Target: minimum direct gap of 2.21 eV for SiC (zinc blende), within 0.04 eV. Setting to vary: thickness of a hydrogen-capped film with (110) faces. Calculations with r2SCAN in GPAW. Crystal structures: relaxed with PBE first. The values here were calculated on those. The available settings are 6.2, 9.3, 12.4 and 15.5 Å. Nothing in between can be run.

First run at 9.3 Å: 2.43 eV. Value too high so far. Direction unknown, so tried 12.4 Å. Got 2.22 eV. This is within the tolerance of the target. The search ends.